**Setting pressure to obtain a target lattice parameter a for W (bcc)**

The aim was to find the pressure at which the lattice parameter a of W (bcc) reached 3.1511 Å, within 0.0020 Å. Calculations with PET-OMat-S in UPET were used to answer this. Only the settings 0, 5, 10 and 15 GPa were available for the runs.

The search began at 0 GPa, which gave 3.1859 Å.

At this point the result was too high. It is known that pressure usually shortens the lattice parameters. The search therefore moved to 5 GPa, which gave 3.1684 Å.

A straight line through the last two runs reached the target at about 9.9 GPa. The nearest setting available was 10 GPa, which gave 3.1522 Å.

With the result within the tolerance around the target of 3.1511 Å, the search was complete after three runs.

The complete set of runs, in the order they were submitted, is given in the table that follows.

| pressure (GPa) | a (Å) |
|---|---|
| 0 | 3.1859 |
| 5 | 3.1684 |
| 10 | 3.1522 |